### Picking out one of the crystals that contain nitrogen by its density

Which of these 13 crystals that contain nitrogen has a density of 6.934 g/cm³, within 0.100 g/cm³? We find out by calculating density for one candidate after another with r2SCAN+D4 in VASP 6.6.1. The table below gives the mean atomic mass for all candidates, known in advance.

```
candidate     structure  mean atomic mass (u)
BN          zinc blende                  12.4
Ga4PN3            P-43m                  44.0
InN         zinc blende                  64.4
AlGa4Sb3N2          R3m                  69.9
In2PN             P-4m2                  68.7
InN             WC type                  64.4
AlN         zinc blende                  20.5
InB3N4            P-43m                  25.4
GaN         zinc blende                  41.9
Al4As3N            Amm2                  43.3
GaB3N4             Imm2                  19.8
Al4AsN3              Cm                  28.1
Zn2IN              P3m1                  67.9
```

Earlier results for crystals that contain nitrogen show that those with a higher mean atomic mass mostly have a higher density. We can use that to guide the choice.

The first candidate is Ga4PN3, which gives 5.505 g/cm³. Since the result is below the target, we pick InN (zinc blende) with its higher mean atomic mass of 64.4 u. That gives 6.884 g/cm³. So the search stops here: this crystal is the one, found after two runs.